### Finding the biaxial strain in the (001) plane that gives MgPb2TeO6 (Fm-3m) a chosen density

Calculations with CHGNet 0.3.0 in the chgnet package are used to answer one question: at which biaxial strain in the (001) plane does MgPb2TeO6 (Fm-3m) reach a density of 8.28 g/cm³, within 0.01 g/cm³? Only a fixed set of settings can be run: -0.5, 0, +0.5 and +1 %.

At 0 %, the starting point, the value comes out as 8.36 g/cm³.

Here the result is too high. Since stretching a crystal usually lowers its density, we can tell where to look rather than guess. The next run uses +0.5 %, and it yields 8.32 g/cm³.

Following the straight line through the last two runs leads to about +1.00 %. So the next run is at +1 %, which yields 8.28 g/cm³.

We are now within the tolerance, and the search is complete.

The table below lists every run described above, in the order in which it was made.

| strain (%) | density (g/cm³) |
|---|---|
| 0 | 8.36 |
| 0.5 | 8.32 |
| 1 | 8.28 |